Selection of crystals that contain gallium by band gap

The question was which of 14 crystals that contain gallium had a band gap of 1.68 eV, within 0.07 eV. It was answered by RPBE calculations in Quantum ESPRESSO 7.5, one candidate after another. The structures used here had first been relaxed with PBEsol. The mean atomic mass was available for all candidates before the search and is shown in the following table.

```
candidate,structure,mean atomic mass (u)
Ga3Bi2As,P3m1,117.0
Ga2AsN,Pmc2_1,57.1
Ga3AlAs4,P-4m2,67.0
VGaO4,Cmmm,30.8
GaInBi2,R3m,150.6
GaP,R-3m,50.3
ScGaO3,R-3,32.5
AlGa3Sb4,P-4m2,90.4
GaInSb2,R3m,107.0
GaInAs2,R3m,83.6
Ga4SbAs2P,Pmm2,72.7
Ga3InAs2N2,Pm,62.7
VGaC2,P6_3mc,36.2
Al2GaP3,I-4m2,36.1
```

Candidates were chosen using a trend seen in earlier results for crystals that contain gallium, where a higher mean atomic mass mostly came with a smaller band gap. The search started from Ga3AlAs4, which gave 0.95 eV. The result was below the target, and the next candidate was chosen with a lower mean atomic mass. This was GaP (50.3 u), which gave 0.86 eV. Contrary to the rule of thumb, GaP took the value further from the target. The mean atomic mass alone did not decide the outcome, and the search went on. Being too low, this pointed to a crystal with a lower mean atomic mass. The choice was ScGaO3, with 32.5 u, and it gave 4.48 eV. From the last two results, a straight line pointed to a mean atomic mass of about 46.3 u. The remaining crystal closest to this was VGaC2, with 36.2 u. Its result was 0.40 eV. This was too low, so a crystal with a lower mean atomic mass came next: Al2GaP3, with a mean atomic mass of 36.1 u. It gave 1.70 eV. This crystal satisfied the target within the tolerance, and no further candidates were checked.